Using LAMMPS with EAM, we calculate the density of 14 crystals that contain copper, one at a time, until one reaches 12.7 g/cm³ within 0.3 g/cm³.

The candidates and their known mean atomic mass are as follows.

```
candidate          mean atomic mass (u)
NiCu4 (C2/m)                       62.6
Al2Cu3Ag3 (R-3m)                   71.0
Cu2AgPt (C2/m)                    107.5
TiCu (P4/mmm)                      55.7
Al5Cu3 (Pm)                        40.7
Zr3Cu4Pd (Im-3m)                   79.3
FeCu (P4/mmm)                      59.7
NiCu5 (P-3m1)                      62.7
NiCu3 (I4/mmm)                     62.3
CoCuAg2 (R3m)                      84.6
Al6NiCuPt2 (P3m1)                  67.4
AlCo3Cu4 (P3m1)                    57.2
CoCuAu (P3m1)                     106.5
Cu2AgPt (R-3m)                    107.5
```

Since earlier results for crystals that contain copper mostly pair a higher mean atomic mass with a higher density, we choose candidates accordingly.

We start with Al6NiCuPt2, which gives 7.1 g/cm³. The value is too low, and Cu2AgPt (C2/m), having a higher mean atomic mass of 107.5 u, is therefore examined. It gives 13.1 g/cm³. Fitting a straight line to the last two results gives a mean atomic mass near 104.8 u. Running CoCuAu, at 106.5 u, yields 13.0 g/cm³. The target is met by CoCuAu, with 13.0 g/cm³, after three runs.